The Young's modulus of GeO2 (rutile) depends on the share of Ge replaced by W. Using PET-OMAD-S in UPET 0.3.1, we search for the setting that brings it to 323.42 GPa, within 6.00 GPa. Each run must use one of the following settings: 0, 25, 50 and 75 %.

The first run, at 50 %, gives 223.41 GPa.

The value is below the target, and one run alone does not indicate the direction of change. A second run at 25 % gives 294.77 GPa.

The value moved toward the target without reaching it. Continuing in the same direction, 0 % gives 325.20 GPa.

Since this is within the tolerance, the search is complete.

The table below lists all runs described above, in the order in which they were carried out.

```
share replaced (%),Young's modulus (GPa)
50,223.41
25,294.77
0,325.20
```